It was to be determined which of 15 crystals that contain potassium has a formation energy of -2.5258 eV/atom within 0.1000 eV/atom. Candidates were calculated one after the other using SIESTA 5.4.2 at the PBEsol level.

The mean nearest-neighbour distance of each candidate is known from earlier calculations and is listed below.

```
candidate,mean nearest-neighbour distance (Å)
KZn2 (cubic Laves),3.0405
KLaZrSnO6 (I-4),2.1821
KMgSb (P4/nmm),3.1434
KInSn (half-Heusler),3.1689
KZnSb (P4/nmm),2.9868
CsKPdF6 (F-43m),2.1734
KAlF4 (P4/mbm),1.9761
K4ZnAsP (R3m),2.8519
KNaNbBiO6 (Pmmm),2.1719
K4ZnAs2 (R-3m),2.9018
KSrH3 (cubic perovskite),2.4768
KInF4 (I-4m2),2.1224
KYNiO3 (Imm2),2.0295
KBi2 (cubic Laves),3.5644
K5Sr2P3 (I4/mmm),3.2664
```

For crystals that contain potassium, it was found earlier that the formation energy is mostly higher where the mean nearest-neighbour distance is larger. This trend is used in selecting candidates.

The first candidate was KNaNbBiO6, for which a formation energy of -1.8203 eV/atom was obtained.

A result above the target was obtained, so KAlF4 was selected, having a smaller mean nearest-neighbour distance of 1.9761 Å. The calculation gave -3.4311 eV/atom.

Drawing a straight line through the previous two results pointed to a mean nearest-neighbour distance of about 2.0861 Å. Among those left, KInF4 (2.1224 Å) was closest. Its result was -2.5354 eV/atom.

This crystal is therefore the one that was sought, and the search is ended.